Screening films with (11-20) faces that contain tellurium for a target electron affinity

We seek a crystal with an electron affinity of 4.2 eV, within 0.1 eV, among 10 films with (11-20) faces that contain tellurium. Each candidate is calculated in turn with HSE06@PBE, using GPAW 26.7.0. The geometries used here come from an earlier relaxation with r2SCAN.

The table below lists the band gap for each candidate. These values come from earlier calculations.

| candidate | crystal structure | film | band gap (eV) |
|---|---|---|---|
| Zn2TeSe(11-20) | P3m1 | 6.3 Å | 2.94 |
| ZnCdTe2(11-20) | P3m1 | 6.6 Å | 2.67 |
| Sn3TeSe2(11-20) | P-3m1 | 8.7 Å | 1.15 |
| MgCdTe2(11-20) | R3m | 9.2 Å | 2.60 |
| MgHgTeSe(11-20) | R3m | 8.9 Å | 2.15 |
| Zn3Te2Se(11-20) | P3m1 | 8.5 Å | 2.56 |
| ZnCd2TeSe2(11-20) | P3m1 | 4.4 Å | 2.78 |
| GeTe(11-20) | R3m | 6.3 Å | 1.05 |
| CdPbTeS(11-20) | R3m | 4.2 Å | 2.38 |
| Sn2TeSe(11-20) | R-3m | 8.7 Å | 1.10 |

In films with (11-20) faces that contain tellurium, the electron affinity and the band gap have mostly varied in opposite directions in earlier results. The search relies on this tendency when choosing candidates.

The first candidate is ZnCd2TeSe2(11-20). Its electron affinity comes out as 3.4 eV.

The value falls short of the target, so the search moves to a smaller band gap. The next candidate, GeTe(11-20), has 1.05 eV. It yields 4.2 eV.

This crystal is therefore the one sought, and the search ends.